## Search over share of Ba replaced by Sr for a target static permittivity in BaO (NiAs type)

This search looks for the share of Ba replaced by Sr that brings the static permittivity of BaO (NiAs type) to 16.71 within 0.50. All runs use r2SCAN in the unnamed plane-wave code. Only the settings 0, 33.3, 66.7, 83.3 and 100 % were available for the runs.

With the setting at 33.3 %, the first result is 19.75. A second run at 66.7 % is needed, because the value is too high and one point alone does not show the direction. It gives 16.66. This is within the tolerance, and the search ends after two runs.